Among 16 crystals that contain selenium, the target is a reflectance at 589 nm of 9.86 % to within 0.50 %. Calculations use HSE06 in VASP 6.6.1 and treat one candidate at a time. For each candidate, the band gap is known from earlier calculations:

```
candidate	band gap (eV)
Mg3ZnSe2S2 (Pm)	3.4
Mg4Se3O (Pm-3m)	2.5
MgSn2SeS2 (I4/mmm)	0.8
Mg3ZnSe2S2 (Cmm2)	3.5
AlCuSe2 (P6_3/mmc)	1.9
CuBSeS (I2_12_12_1)	2.6
MgCuAgSiSe4 (I-4)	1.9
AlGaTeSeS (Cc)	2.8
Mg4SeO3 (Pm-3m)	4.7
AlGaCu2Se4 (I-4)	1.8
Ga2TeSeS (Cc)	2.8
Al2TeSeS (Cc)	3.5
CuBSeS (P-4)	2.6
MgSe (rock salt)	2.7
Al3GaTe2Se2S2 (P1)	2.8
AlGaAu2Se4 (I-4)	0.8
```

Within crystals that contain selenium, earlier results link a larger band gap to a lower reflectance at 589 nm in most cases. Candidates are chosen with this in mind. For Al2TeSeS, the first candidate, the reflectance at 589 nm comes out at 17.39 %. To bring the value down, Mg4SeO3 is chosen for its larger band gap of 4.7 eV. It yields 9.94 %. This value matches the target of 9.86 % within the tolerance, so the search ends with this crystal.